We look for the share of P replaced by As that brings the volume per atom of AlGa3P4 (P-43m) to 20.3 Å³ (tolerance 0.1 Å³), calculating with r2SCAN+D3(BJ) in GPAW. Runs are restricted to 0, 25, 50, 75 and 100 %, and no other settings can be requested.

We start at 100 % and obtain 22.6 Å³. 50 % is tried next and gives 21.4 Å³. It was the only direction left, because the first run used an extreme setting and its value was too high.

The last two runs, joined by a straight line, point to about 4 %. The closest setting we can use is 0 %, giving 20.3 Å³. This is within the tolerance, so the search ends.